A search over thickness of a hydrogen-capped film with (110) faces for a chosen minimum direct gap of GeSn (zinc blende)

For GeSn (zinc blende), the question was at which thickness of a hydrogen-capped film with (110) faces its minimum direct gap would equal 2.0 eV, to within 0.1 eV. Runs with PBEsol in GPAW 26.7.0 with local orbitals were made to answer it. Runs were possible at 4.3, 6.5, 8.7 and 10.8 Å and at no intermediate or further settings.

A first run was made at 10.8 Å and gave 0.6 eV. Since the first run was at the limit of the range and gave too low a value, every remaining candidate lay on one side of it. The following run used 8.7 Å and returned 0.8 eV. Continuing in the same direction as the last step, a run at 6.5 Å gave 1.3 eV. The change had been in the right direction but too small, so 4.3 Å was tried next and gave 1.9 eV. The result lay within the tolerance of the target, so the search for 2.0 eV was complete after four runs.